This entry determines, by calculations with MACE-MPA-0 in MACE, the share of Ge replaced by Si that brings the density of Ge (diamond) to 4.5 g/cm³ within 0.1 g/cm³. Runs can be performed only at 0, 25, 62.5, 87.5 and 100 %.

At 0 %, the starting point, the result is 5.2 g/cm³.

At the extreme setting used first, the value was too high. This leaves only the settings on one side to be tried. The run at 25 % gives 4.6 g/cm³. This falls within the tolerance of the target, so the search ends.